**Control of the electron affinity of Hg2TeSe (R3m) by way of the thickness of a film with (11-20) faces**

For Hg2TeSe (R3m), the electron affinity is to be brought to 4.382 eV, within 0.040 eV, by varying the thickness of a film with (11-20) faces. Calculations with PBEsol in VASP 6.6.1 supply the values. Calculations are available only at 4.5, 6.7, 9 and 11.2 Å.

Run one is made at 4.5 Å and gives 3.958 eV. A value too low at the extreme setting leaves settings on one side only. Of these, 6.7 Å comes next. Its result is 4.408 eV. The target was 4.382 eV. This result is within the tolerance, so no further run is needed.